Which of the crystals of space group P6/mmm has the wanted density of states near the Fermi level

Among 8 crystals of space group P6/mmm, we look for one with a density of states near the Fermi level of 0.421 states/eV per atom, to within 0.020 states/eV per atom. Each candidate is calculated in turn with PBE, using Quantum ESPRESSO. The geometry of each crystal comes from an earlier relaxation with PBEsol. The mean atomic mass is already known for each candidate, as listed below.

```json
[
  {"candidate": "RbLi4La", "mean atomic mass (u)": 42.0},
  {"candidate": "ZrTi2", "mean atomic mass (u)": 62.3},
  {"candidate": "YRu3Si2", "mean atomic mass (u)": 74.7},
  {"candidate": "BaSi2", "mean atomic mass (u)": 64.5},
  {"candidate": "IrSn", "mean atomic mass (u)": 155.5},
  {"candidate": "FeSn", "mean atomic mass (u)": 87.3},
  {"candidate": "LaGa2", "mean atomic mass (u)": 92.8},
  {"candidate": "YIn3Si2", "mean atomic mass (u)": 81.6}
]
```

Among crystals of space group P6/mmm, a higher mean atomic mass has mostly gone with a lower density of states near the Fermi level in earlier results. We use this to decide which candidate to try. Our first choice is FeSn. The result is 0.788 states/eV per atom. That is too high, so we turn to a crystal with a higher mean atomic mass: IrSn, whose mean atomic mass is 155.5 u. It gives 0.301 states/eV per atom. We are below the target, so we move to a lower mean atomic mass and take LaGa2 (92.8 u). The result is 0.554 states/eV per atom. Let us take stock. The results so far, read together with the guiding rule, place the wanted mean atomic mass between 92.8 u and 155.5 u, with 0.421 states/eV per atom as the aim. No candidate we have not yet tried falls inside that window, so the search stops here. The nearest we came was 0.301 states/eV per atom, for IrSn.